We search 12 crystals of space group Imm2 for a shear modulus of 17.5 GPa within 0.7 GPa, running Stillinger-Weber in LAMMPS for one candidate after another. For each candidate, the volume per atom is already known from previous calculations:

\begin{tabular}{lr}
\hline
candidate & volume per atom (Å³) \\
\hline
Zn5Te2SeS2 & 23.889 \\
Hg7SeS6 & 25.540 \\
ZnCd4S5 & 23.743 \\
Zn3TeSeS & 23.839 \\
Cd3TeSeS & 28.638 \\
Hg5Te4S & 31.720 \\
Hg3TeSeS & 28.771 \\
ZnCdHgSe3 & 26.080 \\
Zn3Cd2TeSe4 & 25.749 \\
Zn7SeS6 & 20.300 \\
CdHg4S5 & 25.071 \\
Hg5TeSe3S & 28.520 \\
\hline
\end{tabular}

For crystals of space group Imm2, earlier results link a larger volume per atom to a lower shear modulus in most cases. This trend guides which candidate is tried next. For Zn5Te2SeS2, the first candidate, the calculated shear modulus is 28.6 GPa. That is too high, so a crystal with a larger volume per atom comes next: Hg3TeSeS, with a volume per atom of 28.771 Å³. It gives 17.1 GPa. With this result, the sought crystal is found and the search is complete.